# Setting the strain along [11-20] under uniaxial stress so that Zr5Al2C3 (R-3m) has the required density

Which strain along [11-20] under uniaxial stress gives Zr5Al2C3 (R-3m) a density of 5.578 g/cm³, within 0.009 g/cm³? Runs with PET-OMAD-S in UPET 0.3.1 settle this. The runs are restricted to -3, -1.5, 0, +1.5 and +3 %, and no other settings are available.

Run 1 at 0 %: 5.619 g/cm³. The value so far is too high. Since stretching a crystal usually lowers its density, the next setting to try is +1.5 %, which gives 5.577 g/cm³. The result agrees with the target of 5.578 g/cm³ within the tolerance, so no further runs are needed. Exactly 5.578 g/cm³ corresponds, by interpolation, to about +1.46 %.